The question is which biaxial strain in the (100) plane brings the volume per atom of Si7Ge3 (Cm) to 21.31 Å³, within 0.06 Å³. Calculations with Tersoff in LAMMPS 22 Jul 2025 answer it. The available settings are -2, -1, 0, +1 and +2 %. No others can be run.

The search starts at 0 %. The result is 20.76 Å³.

So far the result is too low. Since stretching a crystal usually gives it more volume, the next setting is +2 %. It gave 21.34 Å³.

The result lies within the tolerance. No further runs are needed.

An interpolation between the runs places an exact 21.31 Å³ at about +1.90 %.